The aim of this part of the work was to locate the biaxial strain in the (001) plane for which the density of SrTiO3 (cubic perovskite) equals 5.09 g/cm³ within a tolerance of 0.01 g/cm³. The calculations were carried out with rigid-ion Morse in LAMMPS 22 Jul 2025. Since runs are possible only at -0.75, 0, +0.75 and +1.5 %, the answer is restricted to these values.

Starting at +0.75 %, we obtain 5.01 g/cm³. It is known that stretching a crystal usually lowers its density. As the current result was too low, this pointed to -0.75 % as the next setting, and the run there gave 5.09 g/cm³. This is close enough to the target of 5.09 g/cm³ to fall within the tolerance, which ended the search.